Which of 13 scandium vacancies has a defect formation energy of 4.06 eV, within 0.30 eV? This is answered by calculating the defect formation energy of one candidate at a time, with MACE-MPA-0 in MACE 0.3.16. The following table collects the outward shift of the neighbours of the candidates, as found in earlier calculations.

| candidate | crystal structure | defect | mean outward shift of neighbours (Å) |
|---|---|---|---|
| ScTaB4 | Pmmm | Sc vacancy, −1.5% biaxial strain in the (001) plane, cell of 23 atoms | 0.0 |
| ScAlCu2O4 | P-3m1 | Sc vacancy, cell of 31 atoms | 0.1 |
| YSc2In2N5 | Cm | Sc vacancy (site 2 of 2), cell of 29 atoms | 0.2 |
| Sc4InN5 | C2/m | Sc vacancy (site 2 of 2), cell of 29 atoms | 0.2 |
| Sc3AlGa2N6 | Cm | Sc vacancy (site 1 of 3), cell of 35 atoms | 0.2 |
| YScAlN3 | C2/m | Sc vacancy (site 1 of 2), cell of 35 atoms | 0.1 |
| Y3Sc4InN8 | Pm | Sc vacancy (site 3 of 4), cell of 31 atoms | 0.2 |
| Y2Sc3InN6 | Pm | Sc vacancy (site 3 of 3), cell of 35 atoms | 0.3 |
| ScAgO2 | P6_3/mmc | Sc vacancy, cell of 31 atoms | 0.3 |
| Mg2Sc | P6_3/mmc | Sc vacancy, cell of 23 atoms | 0.0 |
| Sc2AlN3 | Cmcm | Sc vacancy (site 1 of 2), cell of 23 atoms | 0.1 |
| Sc2AlGaO6 | R3 | Sc vacancy (site 2 of 2), cell of 39 atoms | 0.2 |
| Sc2MnSe4 | spinel | Sc vacancy, cell of 27 atoms | 0.0 |

Earlier results for scandium vacancies show that those with a larger outward shift of the neighbours mostly have a higher defect formation energy. This guides the choice of candidates.

The search begins with the Sc vacancy in Y2Sc3InN6, which gives 7.60 eV.

The last result is too high, so a crystal with a smaller outward shift of the neighbours is next: the Sc vacancy in Sc4InN5, whose outward shift of the neighbours is 0.2 Å. It gives 7.22 eV.

To bring the result down, the search picks a crystal with a smaller outward shift of the neighbours: the Sc vacancy in ScAlCu2O4 (0.1 Å). It gives 9.47 eV.

With the Sc vacancy in ScAlCu2O4, the result went the wrong way. This shows that the outward shift of the neighbours is not the only factor, and the search continues from here. To bring the result down, the search picks a crystal with a smaller outward shift of the neighbours: the Sc vacancy in ScTaB4 (0.0 Å). It gives 4.18 eV.

It matches the target of 4.06 eV, so the search ends here.